### Search over strain along [1-100] under uniaxial stress for the wanted volume per atom of HfTa2MoC4 (R3m)

The question for HfTa2MoC4 (R3m) is at which strain along [1-100] under uniaxial stress its volume per atom reaches 11.330 Å³, within 0.020 Å³. We are answering it with MACE-MPA-0 calculations in MACE 0.3.16. Runs are only possible at -3, -1.5, 0, +1.5 and +3 %.

We started at -1.5 % and got 11.180 Å³. So far the result is too low. Since stretching a crystal usually gives it more volume, we moved to 0 % next, and that gave 11.253 Å³. A linear estimate from the last two runs points to about +1.6 %. The nearest available setting is +1.5 %, and it gives 11.331 Å³. We are now within the tolerance of the target, so no further runs are needed. In total the search took three runs.